Target bulk modulus search in crystals of space group Cm that contain tin

Which of 9 crystals of space group Cm that contain tin has a bulk modulus of 79 GPa, within 2 GPa? The bulk modulus is calculated with GFN1-xTB in tblite, one candidate at a time.

Each candidate's volume per atom, known from earlier calculations, is shown in the table.

```
candidate	volume per atom (Å³)
Si3GeSn2	25.5
SiGe3Sn2	26.4
Si6Ge4SnC	21.1
Si6GeSnC8	11.6
Si4Ge6SnPb	25.0
Si2Ge4SnPb	26.2
Si5GeSnC3	15.6
Ge13Sn	24.8
Si10GeSn	22.8
```

Among crystals of space group Cm that contain tin, earlier results show that a larger volume per atom mostly goes with a lower bulk modulus, and the choice follows this.

With Si6Ge4SnC as the starting point, the result is 85 GPa. With the value too high, Si10GeSn is tried next for its larger volume per atom of 22.8 Å³. Result: 82 GPa. Drawing a straight line through the last two points suggests a volume per atom of roughly 24.5 Å³, so Ge13Sn (24.8 Å³) is next. It gives 69 GPa. Search closed without a match. Based on the results so far and the rule guiding the search, the wanted crystal should have a volume per atom between 22.8 Å³ and 24.8 Å³, but no untried candidate falls in that range. The closest result was that of Si10GeSn, at 82 GPa.